Picking a candidate from crystals of space group Cm that contain carbon by formation energy

Which of these 10 crystals of space group Cm that contain carbon has a formation energy of 0.51 eV/atom, to within 0.04 eV/atom? We find out by calculating candidates one after another with r2SCAN in VASP.

From earlier calculations, the candidates have the following values of volume per atom:

| candidate | volume per atom (Å³) |
|---|---|
| NbW2CN2 | 11.21 |
| Si2GeSnC2 | 15.19 |
| TaSi5Ge3C3 | 15.11 |
| Nb3W3C2N4 | 10.46 |
| TiTa3Nb2C3 | 13.78 |
| Si6Ge3Sn2C | 21.03 |
| Si3Ge2Sn3PbC3 | 19.92 |
| TaSi2Ge2C | 17.15 |
| Si5Ge2Sn2C | 20.68 |
| Hf2Ti4C3N3 | 10.59 |

Among crystals of space group Cm that contain carbon, those with a larger volume per atom mostly have a higher formation energy as well, judging by earlier results. That shapes which candidate we try. We start with TaSi5Ge3C3. Its formation energy is 0.20 eV/atom. The result is below target, so a larger volume per atom is called for. Si2GeSnC2 has 15.19 Å³ and comes out at 0.29 eV/atom. We fell short, so the next pick has a larger volume per atom. That is TaSi2Ge2C, with 17.15 Å³, giving 0.31 eV/atom. That is too low, so we move to a crystal with a larger volume per atom: Si3Ge2Sn3PbC3, at 19.92 Å³. It gives 0.51 eV/atom. This is the crystal we were looking for, so the search stops after four runs.